# Screening crystals that contain palladium for a wanted Fermi velocity

Among 13 crystals that contain palladium, we search for one with a Fermi velocity of 2.15 ×10⁵ m/s within 0.20 ×10⁵ m/s, calculating each candidate separately with PBEsol in the unnamed plane-wave code.

Earlier calculations give the following values of volume per atom for the candidates.

```
candidate	volume per atom (Å³)
InAuPd2 (P4/mmm)	16.241
CoPd2Rh (C2/m)	13.495
TiPdSi2 (Pmmm)	13.833
Ni3Pd (Pmmm)	11.541
CuPdSn2 (P-3m1)	18.990
PdSiGe (I-4m2)	16.846
ZnNiPd2 (P4/mmm)	13.076
AuPd3 (Pmm2)	15.217
NiPdW2 (Pmmm)	13.990
Pd3Pt (P-6m2)	14.730
InAuPdGe (P3m1)	19.144
Hf2Pd (I4/mmm)	18.819
NbPd2 (I4/mmm)	15.573
```

The next candidate was chosen using a trend from earlier results for crystals that contain palladium: a larger volume per atom mostly goes with a higher Fermi velocity. The first calculation, for NiPdW2, gives 3.41 ×10⁵ m/s. The result is above the target, so we choose a crystal with a smaller volume per atom, namely CoPd2Rh (13.495 Å³). It gives 2.90 ×10⁵ m/s. The last two results give a linear estimate of about 12.767 Å³ for the volume per atom. Among the candidates left, ZnNiPd2 is closest with 13.076 Å³, and its result is 2.77 ×10⁵ m/s. Too high, so a crystal with a smaller volume per atom is tried: Ni3Pd, at 11.541 Å³, which gives 2.23 ×10⁵ m/s. The search stopped here, since this crystal gives the required value within the tolerance.